Protocol: the share of Te replaced by Se needed for a target volume per atom of CdTe (zinc blende)

At which share of Te replaced by Se does the volume per atom of CdTe (zinc blende) come to 30.3 Å³, within 0.3 Å³? I settle this with r2SCAN calculations in the unnamed code. I can run the calculations only at the following settings: 0, 25, 50, 75 and 100 %.

My first calculation is at 100 %, with a result of 28.8 Å³. Because the starting setting was already at the edge of the range and its result was too low, the search can only move in one direction. I take 75 % and obtain 30.4 Å³. This is within the tolerance, so I stop here. Interpolated between the runs, the value of exactly 30.3 Å³ lies at about 76.6 %.